The aim is to find, by calculation with HLE17 in VASP 6.6.1, the pressure for which the effective electron mass of FeC5O5 (C2/c) equals 3.849 mₑ within 0.020 mₑ. Before these calculations, all structures were relaxed with r2SCAN+D3(BJ). Calculations are available at 0, 1.5, 3 and 6 GPa and at no other settings.

A first calculation is made at 0 GPa and returns 5.550 mₑ.
The first run was placed at one end of the range of settings, and its result came out too high. Only settings on one side are left to try, so the search moves to 3 GPa, which gives 3.896 mₑ.
Since the value moved towards the target without getting there, 6 GPa, further in the same direction, is tried next and gives 3.793 mₑ.
No available setting meets the target of 3.849 mₑ within the tolerance. It lies between the results for 3 GPa and 6 GPa, which are neighbours, and the nearer one is 3 GPa, giving 3.896 mₑ. Joining the two results by a straight line gives about 4.4 GPa.